The task is to find which of 12 crystals that contain potassium has a minimum direct gap of 2.522 eV, within 0.100 eV. We calculate the minimum direct gap one candidate at a time with LDA in CP2K.

The table below lists the formation energy of each candidate from earlier calculations.

```json
[
  {"candidate": "KSnP", "structure": "P6_3mc", "formation energy (eV/atom)": -0.3875},
  {"candidate": "KScTe2", "structure": "R-3m", "formation energy (eV/atom)": -1.3404},
  {"candidate": "K2SnCl6", "structure": "Fm-3m", "formation energy (eV/atom)": -1.6764},
  {"candidate": "K2Te", "structure": "antifluorite", "formation energy (eV/atom)": -1.0554},
  {"candidate": "KSbF6", "structure": "Fm-3m", "formation energy (eV/atom)": -2.5125},
  {"candidate": "RbKIBr", "structure": "R3m", "formation energy (eV/atom)": -1.9416},
  {"candidate": "CsKMgTe2", "structure": "P-4m2", "formation energy (eV/atom)": -0.7132},
  {"candidate": "KAg2SbTe4", "structure": "I-42m", "formation energy (eV/atom)": -0.1340},
  {"candidate": "KSnSb", "structure": "P6_3mc", "formation energy (eV/atom)": -0.3565},
  {"candidate": "KYTe2", "structure": "R-3m", "formation energy (eV/atom)": -1.4778},
  {"candidate": "KLaS2", "structure": "R-3m", "formation energy (eV/atom)": -2.0376},
  {"candidate": "KLaTe2", "structure": "R-3m", "formation energy (eV/atom)": -1.5024}
]
```

Within crystals that contain potassium, a higher formation energy mostly means a smaller minimum direct gap, as earlier results show. This trend steers the selection.

1. The search begins with KSnP. Its minimum direct gap comes out at 0.973 eV.
2. That is too low, so the next candidate has a lower formation energy: KScTe2, at -1.3404 eV/atom. It gives 1.175 eV.
3. The result falls short of the target. We move to a lower formation energy and take KLaS2 (-2.0376 eV/atom), which yields 2.502 eV.

This crystal fits the target of 2.522 eV, and the search stops here.